**Finding the share of Ge replaced by Ti that gives Ge2N2O (Cmc2_1) a target band gap**

This search looks for the share of Ge replaced by Ti at which Ge2N2O (Cmc2_1) reaches a band gap of 2.974 eV, within 0.050 eV. I ran the calculations with r2SCAN+D3(BJ) in the unnamed plane-wave code. All structures used here had first been relaxed with r2SCAN. The available settings are limited to 0, 25, 50, 75 and 100 %, and I have no runs at any other value.

Starting point: 100 %, result 2.442 eV. I started at the end of the available range and got a value that was too low. That leaves only the settings on one side, and I continued with 75 %, which gave 2.647 eV. A straight line through the last two runs reaches the target at about 35 %. The nearest available setting is 25 %, which gave 3.303 eV. The linear estimate from the two latest runs is 50 %. Taking the nearest setting, 50 %, I obtained 2.968 eV. The result lies within the tolerance of the target, so no further runs are needed.